### The ionisation energy across films with (110) faces and the search for a desired value

There are 14 films with (110) faces to choose from, and the aim is an ionisation energy of 5.02 eV, within 0.10 eV. Each candidate's ionisation energy is computed separately at the r2SCAN+rVV10 level in VASP 6.6.1. Structural relaxation had been carried out in advance with PBE.

The table below lists the band gap of each candidate, taken from calculations carried out previously.

\begin{tabular}{lrrr}
\hline
candidate & crystal structure & film & band gap (eV) \\
\hline
AlAs(110) & zinc blende & 12.2 Å & 1.3 \\
BP(110) & – & 11 Å, P at the surface & 0.5 \\
Sn2H(110) & – & 9 Å, H-capped, H at the surface & 0.6 \\
ScN(110) & rock salt & 16.0 Å & 0.4 \\
HfO2(110) & I4\_1/amd & 7.1 Å & 3.8 \\
In2Se3(110) & Imm2 & 7.7 Å & 1.8 \\
RbKAu2(110) & Heusler & 8.7 Å & 1.1 \\
C(110) & diamond & 3.8 Å, H-capped & 3.2 \\
B7As2P5(110) & – & 11 Å, As at the surface & 0.6 \\
YScN2(110) & P4/mmm & 9.5 Å & 0.5 \\
AlHO2(110) & Pnma & 6.9 Å & 3.7 \\
GeSn(110) & zinc blende & 8.8 Å, H-capped & 0.9 \\
SiO2(110) & C222\_1 & 13.2 Å & 2.1 \\
HfSnO4(110) & C2/m & 11.3 Å & 2.8 \\
\hline
\end{tabular}

The choice is guided by earlier results for films with (110) faces, in which the ionisation energy is mostly higher where the band gap is larger.

Starting with RbKAu2(110), one obtains an ionisation energy of 3.81 eV. This is too low, so a crystal with a larger band gap is taken next: SiO2(110), whose band gap is 2.1 eV. It gives 6.77 eV. A linear estimate places the target at a band gap of about 1.5 eV, and the remaining candidate nearest to it is AlAs(110), whose band gap is 1.3 eV. Its result is 5.64 eV. The search therefore closes here. For the wanted crystal, the evidence gathered thus far and the guiding rule indicate a band gap somewhere between 1.1 eV and 1.3 eV, and no remaining candidate has one in that interval. The nearest value obtained was 5.64 eV, for AlAs(110).